# Searching among crystals of space group P-6m2 that contain iodine for a crystal with a chosen density of states near the Fermi level

This search looks among 10 crystals of space group P-6m2 that contain iodine for a density of states near the Fermi level of 0.600 states/eV per atom within 0.020 states/eV per atom. Each candidate is calculated in turn with r2SCAN in VASP 6.6.1. All structures come from an earlier relaxation with rev-vdW-DF2.

Each candidate comes with a known mean atomic mass, listed here.

<table>
<tr><th>candidate</th><th>mean atomic mass (u)</th></tr>
<tr><td>VMoP2I2</td><td>77.1</td></tr>
<tr><td>MoAsI</td><td>99.3</td></tr>
<tr><td>WMoBi2I2</td><td>158.6</td></tr>
<tr><td>WAsI</td><td>128.6</td></tr>
<tr><td>CrWP2I2</td><td>91.9</td></tr>
<tr><td>CrSbI</td><td>100.2</td></tr>
<tr><td>RuWP2I2</td><td>100.1</td></tr>
<tr><td>NbSbI</td><td>113.9</td></tr>
<tr><td>WMoAs2I2</td><td>113.9</td></tr>
<tr><td>MoBiI</td><td>143.9</td></tr>
</table>

The choice of candidates draws on earlier results for crystals of space group P-6m2 that contain iodine, in which those with a higher mean atomic mass mostly show a higher density of states near the Fermi level.

1. Starting with WMoBi2I2, the calculation gives 1.057 states/eV per atom.
2. Since the result is too high, NbSbI is chosen next for its lower mean atomic mass of 113.9 u, and it gives 0.605 states/eV per atom.

That matches 0.600 states/eV per atom closely enough, so the search stops after two runs.